### Strain along [010] under uniaxial stress needed for a target volume per atom of Rb2Ni3S4 (Fmmm)

For Rb2Ni3S4 (Fmmm), the volume per atom depends on the strain along [010] under uniaxial stress. Runs with vdW-DF-cx in SIESTA find the strain along [010] under uniaxial stress that gives 20.96 Å³, within 0.01 Å³. The choice of setting is limited to -2.25, -1.5, -0.75 and 0 %.

The first run, at 0 %, gives 21.00 Å³. Result so far: too high. From physics, stretching a crystal usually gives it more volume. The search therefore continues with −0.75 %, which gives 20.96 Å³. The target 20.96 Å³ is met within the tolerance. The search ends here.